Search among crystals of space group Cmcm that contain nitrogen for a set density

Among 13 crystals of space group Cmcm that contain nitrogen, we look for a density of 9.1 g/cm³ within 0.3 g/cm³, calculating one candidate after another with PBE in VASP.

The following table gives the known mean atomic mass for all candidates.

<table>
<tr><th>candidate</th><th>mean atomic mass (u)</th></tr>
<tr><td>Zn2InN</td><td>64.90</td></tr>
<tr><td>Ta3N5</td><td>76.61</td></tr>
<tr><td>Sc3AlInN5</td><td>34.67</td></tr>
<tr><td>Mg2InN</td><td>44.36</td></tr>
<tr><td>Hf3N2O3</td><td>76.44</td></tr>
<tr><td>Ca3VN3</td><td>30.46</td></tr>
<tr><td>Zr2HfCN2</td><td>66.83</td></tr>
<tr><td>YScInN3</td><td>48.45</td></tr>
<tr><td>CeNO4</td><td>36.35</td></tr>
<tr><td>Zr3BiN</td><td>99.33</td></tr>
<tr><td>TaNb2N3</td><td>68.13</td></tr>
<tr><td>Al2GaN3</td><td>27.62</td></tr>
<tr><td>YSc2In2N5</td><td>47.85</td></tr>
</table>

Earlier results for crystals of space group Cmcm that contain nitrogen show that those with a higher mean atomic mass mostly have a higher density. This guides the choice of candidates.

We begin with TaNb2N3, which gives 10.5 g/cm³. This is too high, so the next candidate has a lower mean atomic mass: YScInN3, with 48.45 u. It gives 6.1 g/cm³. The straight line through the last two results reaches the target at a mean atomic mass of about 61.87 u. Next is Zn2InN, whose mean atomic mass of 64.90 u is nearest, and the result is 6.3 g/cm³. Too low. The next choice is Zr2HfCN2, whose mean atomic mass of 66.83 u is higher, and its result is 9.0 g/cm³. With 9.0 g/cm³, Zr2HfCN2 reaches the target of 9.1 g/cm³ after four runs.